## Searching over the share of Se replaced by S for a chosen density of Ga2AgAsSe2 (I-4m2)

The question is at which share of Se replaced by S the density of Ga2AgAsSe2 (I-4m2) reaches 4.85 g/cm³, within 0.03 g/cm³. I answered it with calculations using PET-OMat-S in UPET. The available runs are at 0, 25, 50, 75 and 100 %, and computing at any other setting was not possible.

First try: 25 %, which gives 5.14 g/cm³. To see which way to go from a value that is too high, a second run at 50 % is needed. It gives 5.00 g/cm³. Based on a straight line through the previous two runs, about 77 % should do it. Running at 75 %, the nearest option, gives 4.85 g/cm³. That matches 4.85 g/cm³ within tolerance, so the search is done.